## The effective hole mass of TaVMoO8 (Cm) as a function of the pressure

For TaVMoO8 (Cm), we look for the pressure that brings the effective hole mass to 2.10 mₑ, allowing a tolerance of 0.01 mₑ. Each run is a PBEsol calculation in VASP. Keep in mind that runs are possible at 0, 2.5, 5, 7.5 and 10 GPa and at no other settings.

At 0 GPa, the first calculation yields 2.27 mₑ.
Too high at the first, end-of-range setting. That leaves settings on one side only. The next, 2.5 GPa, gives 2.20 mₑ.
Fitting a straight line to the last two points, we expect the target at roughly 6.1 GPa. The closest available choice, 5 GPa, yields 2.15 mₑ.
A linear estimate from the last two runs points to about 7.5 GPa. The nearest setting we can use is 7.5 GPa, and it gives 2.10 mₑ.
The result is within the tolerance of the target value, so no further runs are needed. In total the search took four runs.